Calculations with PBEsol in GPAW are run on one candidate at a time to find which of 11 crystals of three elements has a reflectance at 589 nm of 15.4 %, within 1.0 %. The minimum direct gap of each candidate, from earlier calculations, is listed below.

| candidate | structure | minimum direct gap (eV) |
|---|---|---|
| LuYO3 | Pnma | 4.248 |
| GeCO4 | I-4 | 4.999 |
| GaCuSe2 | I-42d | 0.147 |
| SrSiO3 | cubic perovskite | 3.613 |
| Mg5ZnO6 | P-6m2 | 2.845 |
| MgPbP2 | I-42d | 0.440 |
| MgSiO3 | Cmcm | 4.861 |
| TiSnBr6 | Fm-3m | 1.262 |
| AlCuS2 | Pmn2_1 | 0.433 |
| LaLuO3 | Pnma | 4.162 |
| LaInO3 | cubic perovskite | 2.223 |

Earlier results for crystals of three elements show that those with a larger minimum direct gap mostly have a lower reflectance at 589 nm, which guides the choice.

1. A first calculation, for TiSnBr6, gives 44.3 %.
2. Above target. Next is GeCO4, whose minimum direct gap is larger, at 4.999 eV. It returns 9.0 %.
3. Drawing a straight line through the last two points gives a minimum direct gap of roughly 4.321 eV. Nearest among the rest is LuYO3 (4.248 eV), yielding 14.2 %.
4. A linear estimate from the last two results places the target near a minimum direct gap of 4.075 eV. The closest remaining candidate is LaLuO3, at 4.162 eV, which gives 15.3 %.

That matches the target of 15.4 % within the tolerance, so this is the crystal looked for, found after four runs.